This section determines the biaxial strain in the (0001) plane for which the minimum optical phonon frequency of Al2O3 (R-3c) is 294 cm⁻¹ within 1 cm⁻¹. All runs use PBE in VASP 6.6.1. Runs are available at -3.6, -2.4, -1.2 and 0 % and at no intermediate or further settings.

The first calculation is done at 0 % and gives 287 cm⁻¹.
The first run used a setting at one end of the available range, and the result was too low. Only settings on one side are therefore left, and -2.4 % was run next. It gave 300 cm⁻¹.
From the last two runs, a linear estimate gives roughly -1.3 %. The next run is therefore at -1.2 %, the nearest possible setting, and gives 293 cm⁻¹.
This is within the tolerance, so the search ends after three runs.

The following table gives every run described above, in the order performed.

```
strain (%)  min. optical phonon at Γ (cm⁻¹)
0                                       287
-2.4                                    300
-1.2                                    293
```